Finding the biaxial strain in the (0001) plane that gives MgZn4O5 (R-3m) a chosen density

The aim is to find the biaxial strain in the (0001) plane that brings the density of MgZn4O5 (R-3m) to 6.386 g/cm³, to within 0.008 g/cm³. Calculations use r2SCAN in VASP. Runs can only be done at -1.5, -1, -0.5 and 0 %.

At 0 %, the first result is 6.279 g/cm³. So far the result is too low. Given that stretching a crystal usually lowers its density, -1 % is the natural next step, and it gives 6.360 g/cm³. Drawing a straight line through the last two points puts the target near -1.32 %. We run the closest available setting, -1.5 %, and get 6.402 g/cm³. Neither -1.5 % nor -1 %, which are neighbours among the available settings, gives a result within the tolerance, although 6.386 g/cm³ lies between the two. Of these, -1.5 % is closer, with 6.402 g/cm³. A linear estimate places the target near -1.31 %.

The runs described above are listed below in the order they were made.

```
strain (%)	density (g/cm³)
0	6.279
-1	6.360
-1.5	6.402
```